PBE calculations in the unnamed code locate the biaxial strain in the (001) plane that gives MgZnCd4Te6 (Cm) a mean nearest-neighbour distance of 2.789 Å, within 0.001 Å. The setup permits calculations at -0.5, 0, +0.5 and +1 % and at no other settings.

At +1 %, the first run yields 2.802 Å. The current result is too high, and stretching a crystal usually moves its atoms apart. The search therefore tries 0 % next and obtains 2.794 Å. A linear estimate from the last two results points to roughly −0.62 %, so the next run goes to −0.5 %, the closest available setting, and returns 2.789 Å. That meets the target of 2.789 Å within the tolerance, and the search stops.